Find the biaxial strain in the (10-10) plane for which the volume per atom of NiAs (NiAs type) equals 14.269 Å³, within 0.040 Å³. The calculations use PET-OMat-S and run in UPET. Calculations are available only at -1.5, 0, +1.5 and +3 %.

Start with 0 %. The calculation returns 14.373 Å³.

The value so far is too high. We know that stretching a crystal usually gives it more volume. So the next setting is -1.5 %, on the side this points to. It gives 14.194 Å³.

Compare the neighbouring settings -1.5 % and 0 %. One result lies above 14.269 Å³ and one below. Neither is within the tolerance, so no setting fits. The nearer result belongs to -1.5 %: 14.194 Å³. A straight line between them meets the target at about -0.9 %.